# Finding the strain along [0001] under uniaxial stress that gives Ba2TaBiO6 (R-3) a target volume per atom

The search looks for the strain along [0001] under uniaxial stress that brings the volume per atom of Ba2TaBiO6 (R-3) to 15.80 Å³ within 0.01 Å³, using PBEsol calculations in VASP 6.6.1. Runs are possible only at -1, 0, +1 and +2 %.

The first run, at -1 %, gives 15.61 Å³. With the value too low, the search moves toward 0 % because stretching a crystal usually gives it more volume. That run gives 15.67 Å³.

Drawing a straight line through the last two runs puts the target at about +2.2 %. The run at +2 %, nearest to it, gives 15.80 Å³. The tolerance is met, which completes the search after three runs.